Our question concerns GeSe (rock salt): for which pressure is its density equal to 6.18 g/cm³, within a tolerance of 0.02 g/cm³? We answer it by calculation, using VASP 6.6.1 with PBEsol. It should be kept in mind that runs are possible at 0, 1, 2 and 4 GPa and at no other settings.

The first run, at 0 GPa, gives 5.85 g/cm³. The current value is too low. From physics we expect the following: pressure raises the density. Following this, we continue with 1 GPa and obtain 5.94 g/cm³. A linear estimate from the last two runs places the target near 3.7 GPa. The closest setting we can use is 4 GPa, and there the result is 6.18 g/cm³. Since this value is close enough to the target of 6.18 g/cm³, the search is complete. It took three runs.